Finding the pressure that gives KNaAl2Ge2 (P4mm) a chosen maximum zone-centre phonon frequency without LO shift

We want to find the pressure at which KNaAl2Ge2 (P4mm) has a maximum zone-centre phonon frequency without LO shift of 361 cm⁻¹, give or take 2 cm⁻¹. To do so, we run calculations with PBEsol in VASP 6.6.1. The calculations can only be carried out at a fixed set of settings, namely 0, 2, 4, 6 and 8 GPa.

At 0 GPa, the starting point, the result is 321 cm⁻¹. The first run already used a setting at one end of the available range, and its result came out too low. That leaves only settings on one side to try, so the next run uses 4 GPa. It gives 344 cm⁻¹. Still short of the target, we push on to 6 GPa. The run there yields 353 cm⁻¹. A linear estimate from the last two runs puts the target near 7.8 GPa. The nearest setting we can use is 8 GPa, and it yields 362 cm⁻¹. This is close enough to the target of 361 cm⁻¹, so the search stops after four runs.

The table below lists every run described above, in the order in which it was carried out.

| pressure (GPa) | max. phonon at Γ, no LO shift (cm⁻¹) |
|---|---|
| 0 | 321 |
| 4 | 344 |
| 6 | 353 |
| 8 | 362 |